### HfTiN2Cl2 (P2_1/m) and its mean nearest-neighbour distance: a scan of share of Cl replaced by Br

To find the share of Cl replaced by Br giving HfTiN2Cl2 (P2_1/m) a mean nearest-neighbour distance of 2.1981 Å (tolerance 0.0020 Å), a series of PBE+D3(BJ) calculations was carried out in VASP. Calculations are available only at 0, 25, 50, 75 and 100 %.

At 100 %, the first calculation gives 2.2360 Å. With the first result too high at an end of the range, only one side of the settings was left to try. Setting 75 % came next and yielded 2.2245 Å. A straight line through the last two runs reaches the target at about 18 %. The nearest available setting is 25 %, which gives 2.1981 Å. The result is within the tolerance, and no further runs are needed.